Target: a lattice parameter a of 3.0249 Å, within 0.0080 Å, among 10 crystals of space group P6/mmm that contain boron. Candidates are run one by one with WC in SIESTA.

Already available for all candidates is the mean atomic mass:

| candidate | mean atomic mass (u) |
|---|---|
| TiB2 | 23 |
| ScNbB4 | 30 |
| HfTiB4 | 45 |
| ZrNbB4 | 38 |
| AlB2 | 16 |
| YB2 | 37 |
| LuB2 | 66 |
| ScB2 | 22 |
| ZrB2 | 38 |
| TiNbB4 | 31 |

Earlier results show a pattern for crystals of space group P6/mmm that contain boron. Those with a higher mean atomic mass mostly also have a larger lattice parameter a, which guides the next pick. Calculated first, ScNbB4 has a lattice parameter a of 3.0941 Å. That is too high, so a crystal with a lower mean atomic mass is next: AlB2, at 16 u. It gives 3.0210 Å. That matches the target of 3.0249 Å, so this is the crystal sought. The search ends after two runs.